### Which of the crystals of space group P4/mmm that contain iridium has the wanted heat capacity at 300 K

One candidate at a time, PBEsol calculations in VASP give the heat capacity at 300 K of 12 crystals of space group P4/mmm that contain iridium until one reaches 25.12 J/(K·mol of atoms), within 0.09 J/(K·mol of atoms). Earlier calculations give the mean nearest-neighbour distance of each candidate:

| candidate | mean nearest-neighbour distance (Å) |
|---|---|
| NiIrSi4 | 2.3685 |
| PdIr | 2.7154 |
| Al2Ir | 2.5453 |
| Al3Cu2Ir | 2.5665 |
| NbAlIr2 | 2.6345 |
| NbIr | 2.7846 |
| TiZnIr2 | 2.6324 |
| Y2CuIr | 2.9437 |
| TaRh2Ir | 2.7228 |
| Al2RhIr | 2.5826 |
| TaCo2Ir | 2.6114 |
| NbRhIr2 | 2.7341 |

In earlier results on crystals of space group P4/mmm that contain iridium, mean nearest-neighbour distances and heat capacities at 300 K mostly rise together: a larger mean nearest-neighbour distance, a higher heat capacity at 300 K. That guides the choice.

First up: Al2Ir. Result: 22.78 J/(K·mol of atoms). Too low. A crystal with a larger mean nearest-neighbour distance comes next: Y2CuIr, at 2.9437 Å. It gives 25.03 J/(K·mol of atoms). With this result, the crystal sought is identified.